Calculations with HSE06 in the unnamed code are used to find the thickness of a film with (001) faces at which the minimum direct gap of Ag2SeO4 (Fddd) comes to 2.524 eV, within 0.030 eV. Calculations can be run only at the settings 6.3, 9.4, 12.5 and 15.7 Å, so the answer has to be taken from among these values.

Starting at 6.3 Å, the calculation gives 3.151 eV. The first run used a setting at one end of the available range, and its result was too high. Only settings on one side of it remain, so the next run uses 9.4 Å, which gives 2.658 eV. That step was in the right direction but too small, and the next run is at 12.5 Å. It yields 2.611 eV. The result approached the target but fell short, so the search continues at 15.7 Å, which gives 2.535 eV. This is close enough to the target to fall within the tolerance, and the search finishes with four runs.

The table below lists every run described above, in the order in which it was made.

\begin{tabular}{lr}
\hline
thickness (Å) & minimum direct gap (eV) \\
\hline
6.3 & 3.151 \\
9.4 & 2.658 \\
12.5 & 2.611 \\
15.7 & 2.535 \\
\hline
\end{tabular}